Finding a desired defect formation energy among point defects in crystals that contain aluminium

The goal is a defect formation energy of 7.54 eV, within 0.30 eV. We test 9 point defects in crystals that contain aluminium one by one, using PET-OMat-S in UPET 0.3.1. The table lists the outward shift of the neighbours of each candidate, taken from earlier calculations.

| candidate | crystal structure | defect | mean outward shift of neighbours (Å) |
|---|---|---|---|
| Ti3NbAl2C2 | P3m1 | C vacancy (next to 6 Ti), cell of 31 atoms | 0.06 |
| ScAl3Ga2N6 | Cm | N vacancy (site 2 of 6), cell of 35 atoms | 0.01 |
| Sc2AlN3 | P-3m1 | Sc vacancy (site 1 of 3), cell of 47 atoms | 0.09 |
| Al2GaInO6 | R3 | Ga-on-Al antisite (site 2 of 2), cell of 40 atoms | 0.06 |
| Al2GaN3 | Cm | N vacancy (site 6 of 6), cell of 23 atoms | −0.03 |
| AlAuO2 | R-3m | Al vacancy, cell of 27 atoms | 0.21 |
| NaAlGe | P4/nmm | Na vacancy, cell of 23 atoms | −0.05 |
| TiAl3Ni2 | P-3m1 | Al-on-Ni antisite, cell of 24 atoms | 0.06 |
| TbAl4 | Imma | Al vacancy (6-fold site), cell of 29 atoms | −0.10 |

For point defects in crystals that contain aluminium, outward shift of the neighbours and defect formation energy mostly rise together in earlier results. A larger outward shift of the neighbours therefore suggests a higher defect formation energy.

A first calculation, for the C vacancy in Ti3NbAl2C2, gives 2.94 eV. Since this is too low, a crystal with a larger outward shift of the neighbours is taken next: the Al vacancy in AlAuO2, with an outward shift of the neighbours of 0.21 Å, which gives 7.70 eV. This is the crystal sought. In total, two runs were made.